For Ta2N (P-31m), we seek the share of N replaced by C at which the formation energy equals −0.9299 eV/atom within 0.0200 eV/atom, using PBE calculations in ABINIT 10.8.3. For reference, the available settings are 0, 33.3, 66.7 and 100 %, and no others.

The search starts at 66.7 %, with a result of −0.7285 eV/atom. That lies too high. To see how the value responds, a second run follows at 33.3 %, giving −0.8470 eV/atom. A linear estimate based on the two most recent runs points to about 10 %. Running at the nearest setting, 0 %, gives −0.9222 eV/atom. The result meets the target within the tolerance, which ends the search after three runs.